Which of 10 crystals of space group F-43m has a minimum direct gap of 2.59 eV, within 0.08 eV? The minimum direct gap is calculated with LDA in GPAW, one candidate at a time. The geometries had been relaxed with r2SCAN before the present calculations. Candidates, with their mean atomic mass as already known:

```
candidate    mean atomic mass (u)
ZnGa4CdO8                    41.8
KBaZrNbO6                    45.7
ZnAl4CdO8                    29.6
KBaHfNbO6                    54.4
ZnIn4CdO8                    54.6
Sc4ZnCdO8                    34.7
Li2CuSb                      49.8
SnSiO4                       35.1
MgSc4ZnSe8                   64.4
CsRbAgSbCl6                  66.1
```

For crystals of space group F-43m, earlier results link a higher mean atomic mass to a smaller minimum direct gap in most cases. Candidates are chosen with this in mind.

1. The search starts with Sc4ZnCdO8, which gives 2.91 eV.
2. The result exceeds the target. Next comes ZnGa4CdO8, whose mean atomic mass is higher at 41.8 u. Result: 2.01 eV.
3. A straight line through the last two results puts the target at a mean atomic mass of about 37.2 u. Of the remaining candidates, SnSiO4 comes nearest (35.1 u) and gives 2.86 eV.

Outcome: no crystal found. Taken together, the results and the search rule put the expected mean atomic mass between 35.1 u and 41.8 u. None of the candidates not yet computed falls in this interval. Closest value obtained: 2.86 eV, for SnSiO4.